**A search over the biaxial strain in the (001) plane for a wanted volume per atom of YNi2B2C (I4/mmm)**

At which biaxial strain in the (001) plane does the volume per atom of YNi2B2C (I4/mmm) reach 10.677 Å³, within 0.020 Å³? This is answered by calculations with MACE-MPA-0 in MACE. We can perform runs at -3, -2, -1 and 0 %, but at no other settings.

We begin at 0 %, which yields 10.838 Å³. Because stretching a crystal usually gives it more volume, a result that is too high tells us which side to search next. The protocol takes -2 % and obtains 10.603 Å³.

The last two runs, joined by a straight line, point to roughly -1.4 %. The closest setting that can be used is -1 %, and it yields 10.721 Å³. The search ends without a match. Between -2 % and -1 % there is no further setting, and the target of 10.677 Å³ lies between their results. Neither is close enough. The nearer result belongs to -1 %, namely 10.721 Å³. Interpolating linearly, the target would be reached at about -1.4 %.

The following table gathers the runs described so far, listed in the sequence in which they were performed.

| strain (%) | volume per atom (Å³) |
|---|---|
| 0 | 10.838 |
| -2 | 10.603 |
| -1 | 10.721 |